Using PBE in VASP 6.6.1, I searched for the biaxial strain in the (0001) plane that brings the density of La2HfPbO6 (R-3) to 7.29 g/cm³, within 0.02 g/cm³. The available settings are -1.5, 0, +1.5 and +3 %. No runs are possible between or beyond these values.

The first run, at 0 %, gave 7.62 g/cm³.

The value so far is too high. Since stretching a crystal usually lowers its density, I moved to +3 %, which gave 7.28 g/cm³.

Since this lies within the tolerance, no further runs were needed. The search took two runs in total.

Between the runs, an interpolation puts the exact value of 7.29 g/cm³ at about +2.91 %.